# Searching films that contain hafnium for a target ionisation energy

The question here is which of 13 films that contain hafnium has an ionisation energy of 6.162 eV, within 0.100 eV, with the ionisation energy calculated for one candidate at a time at the r2SCAN level in VASP 6.6.1. The band gap of each candidate is known from earlier calculations and is listed in the following table.

```
candidate       crystal structure    film  band gap (eV)
HfO2(001)                  rutile   8.0 Å          3.788
HfSiC2(11-20)                 R3m   9.8 Å          1.022
HfSi4C5(100)                  I-4   7.1 Å          0.156
HfSnO4(100)                  C2/m  10.5 Å          2.440
HfSiSe(100)                P4/nmm   7.2 Å          0.154
Sc2HfGeO7(010)                 Cm  13.2 Å          4.421
Sr2HfSiO6(110)              Fm-3m  10.9 Å          1.713
SrHfO3(001)                  Pnma   8.6 Å          4.048
HfTe2(001)                  Fd-3m   5.6 Å          0.801
HfSi2C3(110)               Cmc2_1   9.9 Å          0.988
Sr2HfSnO6(100)               I4/m   8.5 Å          3.027
HfSnS4(110)                  Imma  10.3 Å          1.434
HfSe2(001)                 P2_1/c  13.2 Å          1.296
```

Since earlier results for films that contain hafnium show that those with a larger band gap mostly have a higher ionisation energy, the band gap of each candidate offered a guide to where its ionisation energy would lie.

The first calculation, for Sr2HfSiO6(110), returns 5.286 eV. Too low a result leads next to Sr2HfSnO6(100), whose band gap of 3.027 eV is larger, and the calculation gives 6.240 eV. As this result meets the target within the tolerance, this crystal is the one being looked for, and the search was complete after two runs.